**A target Fermi velocity among crystals that contain molybdenum**

The aim is to find, among 14 crystals that contain molybdenum, one with a Fermi velocity of 4.10 ×10⁵ m/s, to within 0.20 ×10⁵ m/s. The Fermi velocity is calculated with r2SCAN in GPAW, one candidate at a time. The crystal structures had been relaxed beforehand with PBEsol.

Each candidate's mean atomic mass is known in advance:

| candidate | structure | mean atomic mass (u) |
|---|---|---|
| TiMoC2 | Pmm2 | 42 |
| HfMoN2 | P-6m2 | 76 |
| W2Mo | I4/mmm | 155 |
| MoP | I4_1md | 63 |
| MoN | rock salt | 55 |
| CoMoSi | half-Heusler | 61 |
| MoP | WC type | 63 |
| RhMo | R-3m | 99 |
| AlRu2Mo | Heusler | 81 |
| MoC | zinc blende | 54 |
| Ta2Mo | P-3m1 | 153 |
| TaNbMo2 | Cmm2 | 116 |
| MoSiC2 | R3m | 37 |
| ZrMoN2 | P-6m2 | 54 |

Among crystals that contain molybdenum, a higher mean atomic mass has mostly gone with a higher Fermi velocity in earlier results. The choice follows this.

The search starts with RhMo, which gives 6.29 ×10⁵ m/s. The last result is too high, so a crystal with a lower mean atomic mass comes next: MoC, at 54 u. It gives 3.97 ×10⁵ m/s. This crystal is the one sought, and the search ends.